## How we set the density of MgO (rock salt) by changing the biaxial strain in the (111) plane

The question was at which biaxial strain in the (111) plane the density of MgO (rock salt) would reach 3.417 g/cm³, within 0.010 g/cm³, and we answered it with PBEsol calculations in VASP 6.6.1. Only the settings 0, +1.5, +3 and +4.5 % are admissible for the calculations.

Our first try was at 0 %, which came out at 3.588 g/cm³. Since stretching a crystal usually lowers its density, and our value was too high, we went to +1.5 % next. It came out at 3.502 g/cm³. We drew a straight line through the last two points, which hit the target near +3.0 %. We ran at +3 %, the closest setting we had, and got 3.419 g/cm³. This was close enough to 3.417 g/cm³, so no further runs were needed.